The question is: what strain along [0001] under uniaxial stress brings the density of states near the Fermi level of TaCrWC (P-3m1) to 0.846 states/eV per atom, to within 0.005 states/eV per atom? The calculations use optB88-vdW in CP2K 2026.2. The available settings are -2.4, -1.2, 0, +1.2 and +2.4 %. Values between them cannot be run.

At 0 %, the first run gives 0.833 states/eV per atom.

Too low. A single run does not say which way to change the setting, so the next run is at +1.2 %. It gives 0.860 states/eV per atom.

Settings 0 % and +1.2 % bracket the target of 0.846 states/eV per atom, yet both results lie outside the tolerance, and no setting exists between them. The best available result is therefore 0.833 states/eV per atom, obtained with 0 %. Drawing a straight line between the two results gives about +0.6 % as the point where the target would be reached.